# Tuning the mean nearest-neighbour distance of WN (wurtzite) by biaxial strain in the (0001) plane

At which biaxial strain in the (0001) plane does WN (wurtzite) reach a mean nearest-neighbour distance of 1.977 Å, within 0.001 Å? We determine this by PBEsol calculations with VASP 6.6.1. Each run must use one of the settings 0, +1, +2 and +3 %. Other settings are not available.

We begin with 0 %, which yields 1.991 Å. The first run used a setting at one end of the available range, and its result came out too high. Only settings on one side are left to try, so the next run uses +2 %. It gives 1.981 Å. A straight line through the two latest points gives about +2.8 %. We run the nearest available setting, +3 %, and get 1.977 Å. Since this value is within the tolerance, we stop here, after three runs.